Adjustment of biaxial strain in the (110) plane to set the volume per atom of CdO (zinc blende)

Target: volume per atom of CdO (zinc blende) equal to 16.818 Å³ ± 0.030 Å³, varying the biaxial strain in the (110) plane. Method: MACE-MPA-0, run in MACE. Calculations are available only at the following settings: -2, -1, 0, +1 and +2 %.

A first calculation at 0 % returns 17.077 Å³. The current result is too high, and stretching a crystal usually gives it more volume. The search therefore moves to -1 %. Result: 16.940 Å³.

A straight line through the last two runs reaches the target at about -1.9 %. The nearest available setting is -2 %, which gives 16.803 Å³. The deviation from 16.818 Å³ is within the tolerance. The search is complete after three runs.